## Which of the crystals of the WC type has the mean nearest-neighbour distance we want

Finding which of the 9 crystals of the WC type has a mean nearest-neighbour distance of 2.21 Å, within 0.02 Å, meant calculating the candidates one after the other, which I did with SCAN in VASP 6.6.1. The mean atomic mass, which did not need calculating, is given for each candidate in the table below.

```
candidate,mean atomic mass (u)
NbC,52
RuW,142
TaAs,128
AlP,29
MoN,55
LuTe,151
TiC,30
TaP,106
TaN,97
```

The choice was guided by earlier results for crystals of the WC type, where those with a higher mean atomic mass mostly also have a larger mean nearest-neighbour distance.

To begin with I took MoN, which gave 2.18 Å. To bring the value up, the next candidate needed a higher mean atomic mass, so I took TaN (97 u), which gave 2.22 Å. This is therefore the crystal the search was meant to find, reached after two runs.